Finding the biaxial strain in the (110) plane that gives SnO2 (rutile) the wanted volume per atom

The aim of this search is the biaxial strain in the (110) plane that brings the volume per atom of SnO2 (rutile) to 11.93 Å³ within 0.04 Å³. All runs use r2SCAN in VASP 6.6.1. I can only run calculations at the following settings: -2, -1, 0, +1 and +2 %.

At 0 % I get 12.14 Å³. The value so far was too high. Since stretching a crystal usually gives it more volume, I moved to −1 %, on the side this points to, and obtained 11.95 Å³. This result lies within the tolerance, and I ended the search at this point.